## Matching a required band gap within a set of crystals that contain gallium

The search covers 11 crystals that contain gallium and stops at one whose band gap is 2.92 eV, within 0.10 eV. Calculations use PBE in FLEUR, one candidate per run. Before these calculations, all structures had been relaxed with PBEsol. Each candidate's mean atomic mass is available in advance and appears in the table below.

```
candidate            mean atomic mass (u)
Al5GaAg6O12 (P-31m)                 43.49
AlGaCdS4 (I-4)                      48.19
GaCuS2 (P6_3/mmc)                   49.35
Mn3Ga2Co6Sn (P-3m1)                 64.71
GaSb (P4/mmm)                       95.74
Al2GaP3 (Imm2)                      36.10
Ga2InB2P5 (I-4m2)                   43.08
AlGaBi2 (P-4m2)                    128.67
Sc4GaN5 (R-3m)                      31.96
ScGaSb2 (P3m1)                      89.55
Al2GaN3 (P-3m1)                     27.62
```

The choice of candidate follows a trend from earlier results for crystals that contain gallium: where the mean atomic mass is higher, the band gap is mostly smaller. The first candidate is Ga2InB2P5, with a band gap of 0.45 eV. Since the value is below the target, a crystal with a lower mean atomic mass is chosen next. This is Al2GaN3, at 27.62 u, and it gives 2.89 eV. This crystal is the one that was looked for, and the search ends after two runs.